A sequence of runs with PBEsol in VASP is carried out to identify the pressure at which the change in volume per atom of In2CoCu (P-6m2) equals -7.48 % within 0.30 %. The settings considered here are restricted to 3, 6, 9 and 12 GPa.

Starting at 6 GPa, the calculation gives -5.23 %.

As the value lies above the target and one run alone does not indicate the trend, 9 GPa is tried next, giving -7.28 %. With this value, the target of -7.48 % is met within the tolerance, so the search was ended after two runs.